Which of these 15 films with (10-10) faces comes to a maximum atomic spin moment of 1.810 μB within 0.100 μB? Candidates are taken one at a time, with PBEsol calculations in GPAW 26.7.0. For each candidate, the density of states near the Fermi level from previous calculations is listed below.

\begin{tabular}{lrrr}
\hline
candidate & crystal structure & film & DOS within 0.2 eV of the Fermi level (states/eV per atom) \\
\hline
CoAg(10-10) & R-3m & 6.2 Å & 1.12 \\
MnBi(10-10) & NiAs type & 7.3 Å & 0.53 \\
Cr3NiSb4(10-10) & P-3m1 & 3.4 Å & 0.68 \\
Co2Rh(10-10) & P-3m1 & 4.5 Å & 1.45 \\
NbMnP2(10-10) & P-3m1 & 5.6 Å & 0.78 \\
CoPt(10-10) & R-3m & 5.4 Å & 1.22 \\
Mn3Sb2P(10-10) & – & 10 Å, P at the surface & 0.67 \\
MnCrTe2(10-10) & P-3m1 & 14.2 Å & 0.57 \\
NiPd(10-10) & R-3m & 4.6 Å & 1.68 \\
MnZnSe2(10-10) & P-3m1 & 6.5 Å & 0.34 \\
VPtSi(10-10) & P6\_3/mmc & 3.6 Å & 1.09 \\
TaCrC2(10-10) & R-3m & 5.3 Å & 0.50 \\
Mn2P(10-10) & P-62m & 5.2 Å & 0.84 \\
V3P2Se(10-10) & – & 8 Å, Se at the surface & 1.01 \\
CrPtSb2(10-10) & P-3m1 & 3.6 Å & 0.64 \\
\hline
\end{tabular}

For films with (10-10) faces, earlier data show a smaller maximum atomic spin moment mostly accompanying a higher density of states near the Fermi level. That trend informs which candidate comes next.

We begin with NiPd(10-10). Its maximum atomic spin moment is calculated as 0.925 μB. The value falls short, so we pick CoPt(10-10), with a lower density of states near the Fermi level of 1.22 states/eV per atom. Result: 1.983 μB. By a linear estimate the target sits at a density of states near the Fermi level of about 1.30 states/eV per atom, so the next candidate is Co2Rh(10-10), with 1.45 states/eV per atom, the nearest of those left. Result: 1.825 μB. This crystal meets the target of 1.810 μB, so no further candidates need checking.